We searched for the biaxial strain in the (0001) plane at which W2C (P-31m) had a density of 17.189 g/cm³, allowing a deviation of 0.020 g/cm³. All runs used rSCAN in VASP 6.6.1. We could only run calculations at -2.25, -1.5, -0.75 and 0 %, so we limited the search to these settings.

At 0 %, the first calculation gave 16.958 g/cm³. We were too low at this stage. Since stretching a crystal usually lowers its density, we moved to -0.75 %, on the side that should correct this. That run gave 17.081 g/cm³. A linear estimate from the last two runs put the target near -1.41 %. We used -1.5 %, the closest setting we could take, and obtained 17.197 g/cm³. This met the target of 17.189 g/cm³ within the tolerance, so we stopped.

The table below lists all the runs described above, in the order in which they were made.

```
strain (%),density (g/cm³)
0,16.958
-0.75,17.081
-1.5,17.197
```